Control of the volume per atom of Ti3Nb3C4 (P-3m1) by the pressure

Using MACE-MPA-0 in MACE, we determine the pressure at which Ti3Nb3C4 (P-3m1) attains a volume per atom of 12.868 Å³, to within 0.030 Å³. We compute this quantity only at 0, 2.5, 5 and 10 GPa.

At 0 GPa, the calculation yields 13.058 Å³.

The value so far is too high. Since pressure lowers the volume per atom, the next run uses 5 GPa, which gives 12.698 Å³.

Drawing a straight line through the two latest results places the target at about 2.6 GPa. At the nearest setting, 2.5 GPa, we find 12.870 Å³.

The result meets the tolerance, and no further runs are needed.